Using PBEsol in GPAW 26.7.0, I searched for the biaxial strain in the (001) plane that gives ZrCrN2 (P4/mmm) a maximum atomic spin moment of 2.628 μB, within 0.004 μB. I can give results for 0, +0.75, +1.5 and +2.25 % only, since these are the settings at which runs are possible.

The run at 0 % comes first and gives 2.540 μB. The first run uses the setting at one end of the range and gives a value that is too low. Only settings on one side remain, so +0.75 % comes next. It gives 2.566 μB.

From a straight line through the last two points, the target should lie at about +2.54 %. The closest setting I can use is +2.25 %, and it gives 2.627 μB. With this, the search is done. The result is within the tolerance, and it took three runs.